## Selecting from crystals that contain iridium by their density of states near the Fermi level

We look for a density of states near the Fermi level of 0.817 states/eV per atom, to within 0.030 states/eV per atom, among 13 crystals that contain iridium, calculating the candidates one by one with r2SCAN in GPAW 26.7.0.

The following table summarises what earlier calculations tell us about the mean nearest-neighbour distance of each candidate.

```
candidate          mean nearest-neighbour distance (Å)
Pt2Ir2SiGe3 (Pm)                                2.4444
IrRu (P4/mmm)                                   2.6960
NbCoIrRu (Pmmm)                                 2.6743
Al3Cu3Ir2 (P3m1)                                2.4731
PdIrGe2 (Pmc2_1)                                2.4678
HfIr (P4/mmm)                                   2.8399
Ga4FeIr3 (Im-3m)                                2.5923
Al3Cu2Ir (Cmmm)                                 2.5600
Al6CuIr (P-6m2)                                 2.4922
InCuAgIr (Pmmm)                                 2.7439
Hf2TiIrSi4 (Pm)                                 2.5080
PtIr (R-3m)                                     2.7442
LiZn2Ir (Heusler)                               2.5892
```

For crystals that contain iridium, earlier results suggest that the density of states near the Fermi level is mostly higher where the mean nearest-neighbour distance is larger. We let this guide the search. For the first candidate, Hf2TiIrSi4, the calculation gives 0.413 states/eV per atom. That is too low, so next comes a crystal with a larger mean nearest-neighbour distance: IrRu, whose mean nearest-neighbour distance is 2.6960 Å. It gives 0.885 states/eV per atom. A straight line through the last two results puts the target at a mean nearest-neighbour distance of about 2.6689 Å. Of the candidates left, NbCoIrRu comes nearest (2.6743 Å), and it gives 0.803 states/eV per atom. Its value matches the target of 0.817 states/eV per atom within the tolerance, so this is the crystal the search was meant to find.